We look for a defect formation energy of 2.15 eV, within 0.30 eV, among 9 germanium vacancies. One crystal is calculated at a time. The method is LDA, and the program is Quantum ESPRESSO 7.5.

Earlier calculations give the maximum shift of a host atom for every candidate. They are listed here.

| candidate | crystal structure | defect | max. shift of a host atom (Å) |
|---|---|---|---|
| SiGeSnN4 | P2_1/m | Ge vacancy, cell of 27 atoms | 0.28 |
| Mo3Ge | Pm-3n | Ge vacancy, cell of 31 atoms | 0.05 |
| Si2GeN4 | R3m | Ge vacancy (4-fold site), cell of 27 atoms | 0.15 |
| Ge3N4 | P6_3/m | Ge vacancy, cell of 27 atoms | 0.20 |
| MgGePb2N4 | I-4 | Ge vacancy, cell of 31 atoms | 0.33 |
| Nb5Ge3 | I4/mcm | Ge vacancy (10-fold site), cell of 31 atoms | 0.07 |
| V3Ge | Pm-3n | Ge vacancy, cell of 31 atoms | 0.03 |
| GeO2 | P4_2/mnm | Ge vacancy, cell of 23 atoms | 0.09 |
| Ge2SiN4 | Pm | Ge vacancy (site 3 of 4), cell of 27 atoms | 0.17 |

Among germanium vacancies, a larger maximum shift of a host atom usually goes with a higher defect formation energy. The search uses this to pick the next candidate. The first candidate is the Ge vacancy in Si2GeN4. Its defect formation energy comes out as 8.78 eV. The result is above the target. The next candidate should have a smaller maximum shift of a host atom. That is the Ge vacancy in Mo3Ge, at 0.05 Å, which gives 2.25 eV. The result is within the tolerance of the target. This crystal is the answer, found after two runs.